Problem: determine the biaxial strain in the (0001) plane that gives YScAl2O6 (P-3m1) a density of 4.296 g/cm³ ± 0.007 g/cm³. Method: PET-OMat-S, as run in UPET. Runs can be carried out at -3, -2, -1 and 0 %, and at no other setting.

The search starts at 0 %. The result there is 4.169 g/cm³. The current value is too low, and stretching a crystal usually lowers its density. Accordingly, -2 % is chosen next. It gives 4.255 g/cm³. The last two results, joined by a straight line, meet the target at about -3.0 %. At -3 %, the available setting closest to this, the result is 4.300 g/cm³. The target is reached within the tolerance after three runs, and the search ends here.

The following table gives the runs in the sequence in which they were carried out.

| strain (%) | density (g/cm³) |
|---|---|
| 0 | 4.169 |
| -2 | 4.255 |
| -3 | 4.300 |